Using GPAW with PBE, we determine the thickness of a film with (100) faces at which the ionisation energy of TiO2 (rutile) comes to 7.621 eV, allowing a tolerance of 0.009 eV. Runs are limited to 7, 9.3, 11.6 and 13.9 Å, and no intermediate settings are available.

We begin at 7 Å, which gives 7.765 eV. At the extreme setting used first, the value was too high. Settings on one side are therefore the only ones left, and 11.6 Å was tried next. It gave 7.618 eV. The target value is thus reached within the tolerance, and the search ends at this point.